## Screening films with (010) faces that contain arsenic for a given ionisation energy

Which of 9 films with (010) faces that contain arsenic has an ionisation energy of 5.423 eV, within 0.020 eV? The ionisation energy is calculated for one candidate at a time, with LDA in Quantum ESPRESSO.

The table lists the candidates with their band gap. The values come from earlier calculations.

```
candidate,crystal structure,film,band gap (eV)
Al2In2As3P(010),Cm,4.1 Å,1.700
Al4InSbAs4(010),Imm2,8.2 Å,0.784
GaIn2AsP2(010),Imm2,6.1 Å,0.311
Al2Ga2InAs5(010),Imm2,4.0 Å,1.362
GaB2AsN2(010),Cm,7.5 Å,1.041
AlIn2As2P(010),Cm,4.1 Å,1.626
BaZn2As2(010),Pnma,6.3 Å,0.514
In3As2P(010),Imm2,6.3 Å,0.391
Ga2In3As2P3(010),Imm2,8.1 Å,0.876
```

Earlier results for films with (010) faces that contain arsenic suggest a rule. A larger band gap mostly comes with a higher ionisation energy. Candidates were chosen with this in mind. The first candidate is Ga2In3As2P3(010). Its ionisation energy is 5.162 eV. This lies below the target. A larger band gap is needed. Al2Ga2InAs5(010) has 1.362 eV and gives 5.424 eV. At 5.424 eV, Al2Ga2InAs5(010) meets the target of 5.423 eV. This took two runs in all.